The target is a mean nearest-neighbour distance of 2.5493 Å for W2MoSi6 (C222), within 0.0008 Å. The setting to vary is biaxial strain in the (001) plane. Each run uses PET-OMAD-S in UPET. The settings at which a calculation may be performed are restricted to -1, -0.5, 0, +0.5 and +1 %.

The search begins at 0 %. There the value is 2.5566 Å.

The value is above the target. The direction is not yet known. A second run at -0.5 % gives 2.5606 Å.

A linear estimate from the last two runs points to about +0.91 %. The run at +1 % is the nearest possible. Its value is 2.5488 Å.

The target is 2.5493 Å, and this is within the tolerance. We stop here.